Using CP2K at the PBE level, we calculate the ionisation energy of 11 sheets that contain platinum one at a time until a value of 5.94 eV, within 0.04 eV, is found. Structural relaxation was carried out beforehand at the PBE+D3(BJ) level.

The candidates are listed below together with their band gap, as obtained in earlier calculations.

| candidate | form | band gap (eV) |
|---|---|---|
| PtS2 | parallel, S over S | 1.361 |
| PtSn2Se4S2 | single layer | 1.068 |
| PtSe2 | parallel, Se over Se | 0.853 |
| PtSnSe4 | single layer | 0.886 |
| Pt2SnSe6 | 2 layers | 0.490 |
| PtO2 | parallel, O over O | 1.524 |
| HfPt2Se6 | 2 layers | 0.604 |
| VPt2Se6 | 2 layers | 0.209 |
| Hf4PtSe2S8 | single layer | 0.914 |
| HfPt2S6 | single layer | 1.338 |
| PtSnS4 | 3 layers | 0.970 |

The choice of candidates is guided by the observation, from earlier results for sheets that contain platinum, that a larger band gap tends to coincide with a higher ionisation energy.

The initial calculation, for PtSnS4, returns an ionisation energy of 6.14 eV. As this exceeds the target, a crystal with a smaller band gap is chosen next: PtSe2, with 0.853 eV, which gives 5.20 eV. From a linear estimate through the last two points, the target should lie at a band gap of approximately 0.945 eV. We therefore calculate Hf4PtSe2S8 (0.914 eV), the nearest remaining candidate, obtaining 5.97 eV. This crystal thus satisfies the target, and the search ends after three runs in total.